The biaxial strain in its plane is sought at which FeBr2 (single layer) has a density of states near the Fermi level of 1.119 states/eV per atom, within 0.020 states/eV per atom, using calculations with LDA in GPAW. The geometries come from an earlier relaxation with PBEsol. No settings other than 0, +1, +2 and +4 % were accessible to the calculations.

Starting at +1 %, the result is 1.214 states/eV per atom. With the value too high and only one run so far, a second run at +4 % is needed. It yields 1.534 states/eV per atom.

Drawn through the last two runs, a straight line meets the target at about +0.1 %. The next run is at 0 %, the nearest setting, and gives 1.115 states/eV per atom. This falls within the tolerance, which concludes the search.